Screening of films with (100) faces for a chosen value of the band gap

The aim is to find, among 9 films with (100) faces, one with a band gap of 5.79 eV to within 0.10 eV. I compute the band gap for one candidate at a time using PBEsol in the unnamed plane-wave code.

For each candidate, earlier calculations provide the mean nearest-neighbour distance, which I list below.

| candidate | crystal structure | film | mean nearest-neighbour distance (Å) |
|---|---|---|---|
| ThFe2Si2(100) | I4/mmm | 6.0 Å | 2.40 |
| ZrO2(100) | P4_2/nmc | 5.4 Å | 2.06 |
| Na3Sn(100) | I4/mmm | 7.2 Å | 3.13 |
| Sr2SeO3(100) | – | 10 Å, Se at the surface | 1.95 |
| Mg2Zn2HgSe5(100) | I-4m2 | 8.3 Å | 2.46 |
| SiO2(100) | P4_12_12 | 5.0 Å | 1.63 |
| AuSn2Sb2(100) | Aea2 | 13.1 Å | 2.75 |
| CoNiRu(100) | P2_1/m | 8.7 Å | 2.44 |
| Cd3SeS2(100) | Imm2 | 6.3 Å | 2.49 |

I guide the selection by a trend seen in earlier results for films with (100) faces: a larger mean nearest-neighbour distance mostly comes with a smaller band gap. I begin with ThFe2Si2(100) and find a band gap of 0.00 eV. Since the value is too low, the next candidate should have a smaller mean nearest-neighbour distance. I take SiO2(100) (1.63 Å), which yields 5.74 eV. This crystal is the one sought, as its value is close enough to 5.79 eV to meet the tolerance.